# Searching over the biaxial strain in the (001) plane for a target Sommerfeld coefficient in CoNi5 (C2/m)

In this example we ask at which biaxial strain in the (001) plane the Sommerfeld coefficient of CoNi5 (C2/m) reaches 22.25 mJ/(K²·mol of atoms), within 0.10 mJ/(K²·mol of atoms). We answer the question with calculations using PBEsol+DMFT in w2dynamics. Before these calculations were made, the structures were relaxed with PBEsol. DMFT describes the paramagnet at 600 K. The available settings are limited to -2, -1, 0 and +1 %, and the answer must be sought among these.

We begin at 0 % and obtain 23.30 mJ/(K²·mol of atoms).

Because the value is too high and one run gives no sense of direction, we make a second run, at -1 %. This gives 22.25 mJ/(K²·mol of atoms).

The result meets the target of 22.25 mJ/(K²·mol of atoms) within the tolerance, and no further runs are needed.